The question addressed is which strain along [100] under uniaxial stress brings the band gap of AlGa4InN6 (Cm) to 1.744 eV, within 0.010 eV. Answers are obtained from PBEsol calculations carried out in SIESTA. The geometries were taken from an earlier relaxation with LDA. Within this study, a crystal can be evaluated at -1, 0, +1 and +2 % only.

The search begins at +2 %, where the result is 1.643 eV. The first run used the extreme setting, and the value it gave is too low. Only settings on one side of the range remain, so 0 % is tried next. It gives 1.766 eV. Between 0 % and +2 % the target must be crossed. The next calculation is accordingly placed at +1 % and gives 1.706 eV. Although 1.744 eV lies between the results for 0 % and +1 %, which are adjacent among the available settings, neither result falls within the tolerance. Of the two, 0 % comes closest, with 1.766 eV. Interpolating linearly gives an estimate of about +0.4 %.

The table that follows lists each of the runs described above, ordered as they were performed.

```
strain (%)	band gap (eV)
2	1.643
0	1.766
1	1.706
```